Matching a required electron affinity within films that contain sulfur

Which of 12 films that contain sulfur has an electron affinity of 3.289 eV, within 0.050 eV? The electron affinity is calculated with PBE in VASP 6.6.1, one candidate at a time.

In the following table, the band gap known from earlier calculations is shown for each candidate.

<table>
<tr><th>candidate</th><th>crystal structure</th><th>film</th><th>band gap (eV)</th></tr>
<tr><td>Mg3Si3S2O7(001)</td><td>–</td><td>7 Å, S at the surface</td><td>1.743</td></tr>
<tr><td>Hf2SN2(11-20)</td><td>P6_3/mmc</td><td>3.6 Å</td><td>1.349</td></tr>
<tr><td>CdBiS2Br(100)</td><td>C2/m</td><td>13.2 Å</td><td>0.811</td></tr>
<tr><td>ScCuS2(11-20)</td><td>P3m1</td><td>9.4 Å</td><td>1.069</td></tr>
<tr><td>MgZn2SeS2(100)</td><td>I-4m2</td><td>4.0 Å</td><td>2.657</td></tr>
<tr><td>Cd3Se2S(110)</td><td>–</td><td>13 Å, S at the surface</td><td>1.075</td></tr>
<tr><td>Zn3TeSeS(010)</td><td>Cm</td><td>8.2 Å</td><td>1.974</td></tr>
<tr><td>Ga2CS(11-20)</td><td>R3m</td><td>3.5 Å</td><td>1.521</td></tr>
<tr><td>CsRbGa2S4(100)</td><td>C2</td><td>14.1 Å</td><td>2.733</td></tr>
<tr><td>Cd5Se4S(11-20)</td><td>R3m</td><td>8.7 Å</td><td>1.402</td></tr>
<tr><td>Mg2SeS(11-20)</td><td>R3m</td><td>6.2 Å</td><td>2.729</td></tr>
<tr><td>Zn5Se4S(11-20)</td><td>R3m</td><td>6.0 Å</td><td>1.997</td></tr>
</table>

Earlier results for films that contain sulfur show that a larger band gap mostly goes with a smaller electron affinity. This is used to guide the choice of candidates.

A first calculation is made for CsRbGa2S4(100), giving 2.281 eV.

As the value lies below the target, Mg3Si3S2O7(001) is selected, having a smaller band gap of 1.743 eV. It gives 4.253 eV.

By a straight line through the last two points, the target lies near a band gap of 2.227 eV. Zn5Se4S(11-20), with 1.997 eV, comes closest and gives 3.772 eV.

Since the result is too high, a larger band gap is required. The candidate MgZn2SeS2(100) (2.657 eV) gives 3.273 eV.

The crystal looked for is thus identified, its result matching the target of 3.289 eV.